Searching crystals that contain titanium for a wanted value of elastic constant C33

We searched among 9 crystals that contain titanium for one with an elastic constant C33 of 256 GPa, within 9 GPa, calculating the elastic constant C33 of one candidate at a time with PET-OMat-S in UPET 0.3.1. From earlier calculations, the formation energy was available for all candidates, as shown here.

```
candidate,structure,formation energy (eV/atom)
Ti3Nb3SnSb,R3,-0.30
Ti4ZnGaC2,P-6m2,-0.69
TiTa2CN2,P-3m1,-1.13
Ti2CrWC4,R-3m,-0.41
Ti2CoPt,P4/mmm,-0.59
Ti6GaPb,P-6m2,-0.17
TiCo2Si2,I4/mmm,-0.61
Ti2Al9Ni2Cu2,P3m1,-0.28
Ti3Ir3Si2Ge,P-62m,-0.86
```

For crystals that contain titanium, earlier results indicated that a higher formation energy mostly went with a lower elastic constant C33. We used this to choose among the candidates.

We began with TiTa2CN2 and obtained 398 GPa. Since the last result was too high, a candidate with a higher formation energy was taken. For Ti4ZnGaC2 (-0.69 eV/atom), 212 GPa was obtained. A straight line through the last two results put the target at a formation energy of about -0.79 eV/atom. Of the remaining candidates, Ti3Ir3Si2Ge came nearest, at -0.86 eV/atom, and gave 254 GPa. This crystal met the target within the tolerance, and the search ended after three runs.